**Selecting one of the crystals of space group P-3m1 by its mean nearest-neighbour distance**

I want to find which of the 12 crystals of space group P-3m1 reaches a mean nearest-neighbour distance of 2.753 Å, within 0.050 Å. To answer this I calculate one candidate at a time with PBE in GPAW.

For each candidate I already have the mean atomic mass:

```
candidate    mean atomic mass (u)
ZrHf2C3                     80.71
HfTaVC3                     74.40
ZrHfRuN3                    68.80
CuAu2Pt3Sn6                146.25
CuAu2Sn3                   135.60
SiCO4                       17.35
Ti2NbN3                     38.44
As2O3                       39.57
KTlBr2                     100.82
K3I2Br                      75.17
YSc2N3                      36.81
Nb4BPTe2                    83.58
```

Among crystals of space group P-3m1, a higher mean atomic mass has mostly gone with a larger mean nearest-neighbour distance in earlier results, so I chose the next candidate on that basis. For Ti2NbN3, the first candidate, I get 2.137 Å. The value lies below the target, which points to a higher mean atomic mass. The next candidate is ZrHf2C3, with 80.71 u, and it yields 2.334 Å. That is too low, so the next candidate should have a higher mean atomic mass. I chose CuAu2Sn3, whose mean atomic mass is 135.60 u. It gives 2.755 Å. This crystal meets the criterion, so I stopped after three runs.